# Which of the crystals that contain tin has the maximum zone-centre phonon frequency without LO shift we need

I looked for one of 12 crystals that contain tin with a maximum zone-centre phonon frequency without LO shift of 929.9 cm⁻¹ within 30.0 cm⁻¹, calculating the candidates one by one with r2SCAN+D3(BJ) in the unnamed plane-wave code. Earlier calculations already give us the mean nearest-neighbour distance for every candidate, listed here:

```
candidate          mean nearest-neighbour distance (Å)
Sn3SeS5 (R3)                                    2.5812
SnO2 (P4_2/mnm)                                 2.0528
ZrSnSe4 (P-3m1)                                 2.6998
Sn3N4 (P6_3/m)                                  2.0255
SiGeSnN4 (P2_1/m)                               1.7975
SnSeS (P-3m1)                                   2.6262
ZnSnSe2 (R3m)                                   2.5445
SnSeS (P3m1)                                    2.6273
SnO2 (CdI2 type)                                2.0891
ZrSnS4 (P-3m1)                                  2.5662
NbSn3S8 (P-3m1)                                 2.5225
SnO2 (P6_222)                                   1.9231
```

Among crystals that contain tin, a larger mean nearest-neighbour distance usually goes with a lower maximum zone-centre phonon frequency without LO shift, at least in earlier results. That steered which candidates I picked. SnSeS (P-3m1) was calculated first and gave a maximum zone-centre phonon frequency without LO shift of 333.2 cm⁻¹. Being below the target, this pointed towards a smaller mean nearest-neighbour distance, so I took SiGeSnN4 next, with a mean nearest-neighbour distance of 1.7975 Å, and got 992.5 cm⁻¹. Fitting a straight line to the last two results gives a mean nearest-neighbour distance of 1.8762 Å or so for the target. Among the rest, SnO2 (P6_222) is closest at 1.9231 Å, and its value came to 926.9 cm⁻¹. This crystal fits the target, so no further candidates needed checking.